At which biaxial strain in the (0001) plane does the density of Li8HfO6 (R-3) reach 3.997 g/cm³, within 0.008 g/cm³? This was determined by PBEsol calculations in SIESTA. The available settings are limited to -1, 0, +1 and +2 %.

Starting at −1 %, the calculation returns 4.158 g/cm³. So far the value is too high. It is known that stretching a crystal usually lowers its density. The search therefore continues with 0 %, and the result is 4.100 g/cm³. Fitting a straight line to the two most recent points suggests about +1.8 %. The closest setting that can be used is +2 %, where the result is 3.992 g/cm³. The tolerance is satisfied with this run, which concludes the search after three runs.